To find the biaxial strain in the (0001) plane that brings the in-plane stress of WSe2 (P6_3/mmc) to 1.2 GPa (within 0.2 GPa), I ran a series of PBE+D3(BJ) calculations in VASP. For this I'm restricted to runs at -1, -0.5, +0.5 and +1 %.

First I tried -0.5 %. That gives -1.2 GPa. At this point the value is too low. Since more stretching needs more tensile stress, I moved to +1 %, which gave 2.2 GPa.

Linearly, the last two runs point to about +0.56 %. I used +0.5 %, the nearest available setting, which comes out at 1.1 GPa. That meets the target within the tolerance, after three runs.

Here are all the runs I just described, in the order I made them:

| strain (%) | in-plane stress (GPa) |
|---|---|
| -0.5 | -1.2 |
| 1 | 2.2 |
| 0.5 | 1.1 |